Which pressure brings Sr2PtS2O2 (Imm2) to the wanted density

At which pressure does Sr2PtS2O2 (Imm2) reach a density of 5.77 g/cm³, within 0.03 g/cm³? I worked this out with PBE calculations in VASP. Only 0, 3, 6 and 9 GPa are available as settings for these runs.

Starting at 9 GPa, the calculation gave 6.30 g/cm³. With the current value too high, and given that pressure raises the density, the sensible next step was 6 GPa. It produced 6.14 g/cm³. The last two runs, joined by a straight line, point to roughly -0.9 GPa. I used 0 GPa, the closest available, and it gave 5.76 g/cm³. This lands close enough to the target of 5.77 g/cm³, and the search ended after three runs.